Find which of 14 crystals of two elements has a density within 0.400 g/cm³ of 7.883 g/cm³. Each candidate is calculated in turn, using revPBE in SIESTA. The table gives the known mean atomic mass of each candidate.

| candidate | structure | mean atomic mass (u) |
|---|---|---|
| Ba2N | R-3m | 96 |
| B4C | R-3m | 11 |
| NbN | NiAs type | 53 |
| YHg | CsCl type | 145 |
| LaH3 | Fm-3m | 35 |
| HfO2 | P4_2/nmc | 70 |
| InTl | R-3m | 160 |
| HfO2 | fluorite | 70 |
| NbIr3 | Cu3Au type | 167 |
| ZnS | wurtzite | 49 |
| NaBr | CsCl type | 51 |
| ZnO | P4_2/mnm | 41 |
| NbW | Cmmm | 138 |
| Ta2Nb | CdI2 type | 152 |

Earlier results for crystals of two elements show that those with a higher mean atomic mass mostly have a higher density. This guides the choice.

Candidate 1 is LaH3, with a density of 5.355 g/cm³.

Too low. We therefore take HfO2 (P4_2/nmc), whose mean atomic mass is higher (70 u), and obtain 10.088 g/cm³.

A linear estimate from the last two results gives a mean atomic mass of roughly 54 u. The closest remaining candidate is NbN, at 53 u, which gives 8.160 g/cm³.

We have found the crystal matching 7.883 g/cm³, after three runs.